### Finding the pressure that gives Hf5NbCN5 (P3m1) a chosen mean nearest-neighbour distance

At which pressure does the mean nearest-neighbour distance of Hf5NbCN5 (P3m1) come to 2.2433 Å? The tolerance is 0.0020 Å. To answer this, I ran PBE calculations in the unnamed code. We were limited to runs at 0, 4, 8 and 16 GPa.

The search begins at 16 GPa. Here the result is 2.2237 Å.

So far the result is too low. Since pressure usually brings the atoms closer together, the next setting should be 4 GPa. The run with 4 GPa gives 2.2518 Å.

The last two runs define a straight line. This line reaches the target at roughly 7.6 GPa. The run at the nearest setting, 8 GPa, gives 2.2419 Å.

The target of 2.2433 Å is met within the tolerance. The search took three runs.